The target is a mean nearest-neighbour distance of 2.492 Å, with a tolerance of 0.060 Å. We compute candidates from 12 crystals that contain chlorine one after the other, using PBEsol in VASP 6.6.1.

The candidates and their known mean atomic mass are:

| candidate | structure | mean atomic mass (u) |
|---|---|---|
| GdCl3 | P6_3/m | 66 |
| Li2ClF | P4/mmm | 17 |
| Rb4HCl3 | P4/mmm | 56 |
| Rb2CdI3Cl | Immm | 100 |
| K4I3Cl | Pm-3m | 72 |
| CsKCl2 | R-3m | 61 |
| K2CuCl4 | P4/mmm | 41 |
| Rb2ClF | P4/mmm | 56 |
| CuH2ClO | Cmcm | 23 |
| TlClO4 | F-43m | 51 |
| Na3BrCl2 | P-6m2 | 37 |
| Li2CdCl4 | spinel | 38 |

Earlier results for crystals that contain chlorine show that those with a higher mean atomic mass mostly have a larger mean nearest-neighbour distance. This guides the choice of the next candidate. For CuH2ClO, the first candidate, we obtain a mean nearest-neighbour distance of 1.431 Å. This is too low, so we take a crystal with a higher mean atomic mass next: CsKCl2, whose mean atomic mass is 61 u. It gives 3.232 Å. Drawing a straight line through the last two results, we expect the target at a mean atomic mass of about 45 u. The nearest candidate left is K2CuCl4 (41 u), which yields 2.529 Å. The calculation for K2CuCl4 gives 2.529 Å, which lies within the tolerance. The search ends after three runs.